Target: a band gap of 5.592 eV for ZrO2 (P4_2/nmc), within 0.050 eV. The setting to vary is the share of Zr replaced by Sn. All runs use HSE06 in the unnamed code. Only 0, 25, 50, 75 and 100 % can be used. Other settings are not available for runs.

First run: at 100 %, the value is 2.747 eV. No setting lies past the one used first. That first value was too low. The search can therefore move in one direction only. It moves to 75 %, which gives 3.573 eV. A linear estimate from the last two runs points to about 14 %. The closest setting that can be used is 25 %. The result there is 5.614 eV. The target is met. The search ends here, after three runs.